### Choosing strain along [100] under uniaxial stress to set the volume per atom of YbSi (Cmcm)

Question: what strain along [100] under uniaxial stress gives YbSi (Cmcm) a volume per atom of 22.980 Å³, within 0.020 Å³? The runs below use MACE-MPA-0 as implemented in MACE 0.3.16. Runs are available at -0.8, 0, +0.8 and +1.6 % and at no other settings.

The first run, at 0 %, gives 22.704 Å³.

So far the result is too low. Because stretching a crystal usually gives it more volume, the next run used +0.8 %. It gives 22.834 Å³.

A straight line through the last two runs reaches the target at about +1.70 %. The nearest available setting is +1.6 %, which gives 22.968 Å³.

That is within the tolerance, so the search ends here.